I had 11 crystals of space group I4/mcm and wanted one with a formation energy of 0.44 eV/atom, give or take 0.10 eV/atom. Using PBE in Quantum ESPRESSO, I calculated the formation energy for one candidate after another. I started from the known mean atomic mass of each candidate:

| candidate | mean atomic mass (u) |
|---|---|
| GaBiO3 | 65.34 |
| CaMnSe3 | 66.39 |
| IrRu2 | 131.45 |
| CuIr2 | 149.33 |
| YAlO3 | 32.78 |
| CsPbCl3 | 89.29 |
| LaGaO3 | 51.33 |
| NaAuF4 | 49.33 |
| Ta2Co | 140.28 |
| CsPbF3 | 79.42 |
| CsPbBr3 | 115.96 |

Earlier results for crystals of space group I4/mcm show that those with a higher mean atomic mass mostly have a higher formation energy, and I used this to guide my choice. I began with YAlO3 and got -3.25 eV/atom. Falling short of the target, I turned to a crystal with a higher mean atomic mass, Ta2Co at 140.28 u. It gives -0.24 eV/atom. The value is too low, so the next candidate has a higher mean atomic mass: CuIr2, at 149.33 u, giving 0.41 eV/atom. That meets the target of 0.44 eV/atom, so this crystal is the one.